Among 10 films that contain nitrogen, the one with a band gap of 1.02 eV, within 0.09 eV, is sought. The band gap is calculated for one candidate at a time with PBEsol in the unnamed plane-wave code.

Earlier calculations provide the mean nearest-neighbour distance of every candidate, as summarised in the table below.

```
candidate         crystal structure                    film  mean nearest-neighbour distance (Å)
Ga2PN(11-20)                   P3m1                   5.3 Å                                2.003
KCSN(010)                      Pbcm                  13.1 Å                                1.713
Ta2V3CN4(110)                I4/mmm                   8.4 Å                                2.032
CdGeN2(010)                  Pna2_1                  10.3 Å                                1.921
YSc4InN6(110)                     –  9 Å, In at the surface                                2.215
ScAlN2(010)                  Pna2_1                   6.8 Å                                1.888
ScGaIn2N4(11-20)               R-3m                   6.4 Å                                2.057
HfVN2(11-20)                  P-6m2                   5.9 Å                                1.988
In2AsN(11-20)                   R3m                   5.8 Å                                2.243
AlGaAsN(11-20)                 P3m1                   7.0 Å                                2.011
```

Among films that contain nitrogen, earlier results indicate that the band gap is mostly smaller where the mean nearest-neighbour distance is larger. This trend was used in selecting candidates.

1. The first candidate is ScGaIn2N4(11-20), for which a band gap of 0.00 eV is obtained.
2. As the value falls short of the target, a candidate with a smaller mean nearest-neighbour distance is chosen, namely CdGeN2(010) (1.921 Å), which yields 1.05 eV.

As this value lies within the tolerance of the target, the search among the crystals was concluded with this candidate.